# A search among crystals that contain copper for a given formation energy

The search covers 10 crystals that contain copper. The goal is a formation energy of −0.3239 eV/atom, within 0.0500 eV/atom. Each candidate is calculated in turn with MACE-MPA-0 in MACE 0.3.16.

The mean nearest-neighbour distance of each candidate is known from earlier calculations. The table lists it.

```
candidate     structure  mean nearest-neighbour distance (Å)
GaCu3O3             R32                               1.8871
CoCu2Ag          P6/mmm                               2.5399
Zn2CuO3              Cm                               1.9854
CuSn4              Ccce                               2.7899
LaCuO3             R-3c                               2.0720
Mn3Al5Cu3Hg        P4mm                               2.5894
Al2Co2CuPt        P-4m2                               2.4659
CuAu5Sn6          P-3m1                               2.8011
Cu2HgSnSe2S2       Fmm2                               2.4127
NiCu3              Cmmm                               2.5447
```

Earlier results on crystals that contain copper give a trend. Where the mean nearest-neighbour distance is larger, the formation energy is mostly higher. The choice of candidate follows it.

The search starts with Al2Co2CuPt, whose formation energy is 0.0038 eV/atom. This is above the target. A candidate with a smaller mean nearest-neighbour distance is needed, and LaCuO3 (2.0720 Å) is chosen. It gives −2.1674 eV/atom. The linear estimate from the last two results is a mean nearest-neighbour distance of about 2.4064 Å. Among the remaining candidates, Cu2HgSnSe2S2 is nearest, with 2.4127 Å. The result is −0.2905 eV/atom. This crystal meets the target of −0.3239 eV/atom. The search stops here.